This section looks among 14 tungsten-doped crystals that contain nitrogen for one whose change in volume per atom lies within 0.1 % of 1.6 %. Each candidate was calculated in turn with PET-OMat-S in UPET. The distance to the site's neighbours of each candidate is known from earlier calculations and is listed in the following table.

| candidate | crystal structure | defect | mean distance to neighbours (Å) |
|---|---|---|---|
| Zr2Hf2CN3 | R-3m | W-doped, cell of 32 atoms | 2.2769 |
| Zr2HfCN2 | I4mm | W-doped, cell of 30 atoms | 2.2976 |
| NbMoN2 | Pmm2 | W-doped, cell of 32 atoms | 2.1919 |
| HfTi2CN2 | P3m1 | W-doped, cell of 24 atoms | 2.2073 |
| VMoN2 | P-3m1 | W-doped, cell of 32 atoms | 2.1049 |
| Zr2HfN3 | I4/mmm | W-doped, cell of 30 atoms | 2.2877 |
| HfTiN2 | Pmmn | W-doped, cell of 32 atoms | 2.2268 |
| Hf3N2 | R-3m | W-doped, cell of 35 atoms | 2.2828 |
| HfNbN2 | P-3m1 | W-doped, cell of 32 atoms | 2.1954 |
| GaN | wurtzite | W-doped, +0.75% biaxial strain in the (0001) plane, cell of 36 atoms | 2.0330 |
| InN | wurtzite | W-doped, cell of 36 atoms | 1.9243 |
| ZrHfVN3 | P3m1 | W-doped, cell of 24 atoms | 2.2477 |
| Zr2TiN3 | P-3m1 | W-doped, cell of 24 atoms | 2.2147 |
| Ti5C2N3 | C2/m | W-doped, cell of 30 atoms | 2.1600 |

Among tungsten-doped crystals that contain nitrogen, a larger distance to the site's neighbours has mostly gone with a smaller change in volume per atom in earlier results. This guided the choice of candidates.

I began with W-doped VMoN2, which gave 0.1 %.

The value was too low. W-doped InN has a smaller distance to the site's neighbours (1.9243 Å) and gave 1.6 %.

That places the crystal within the tolerance, and the search among the candidates ended there.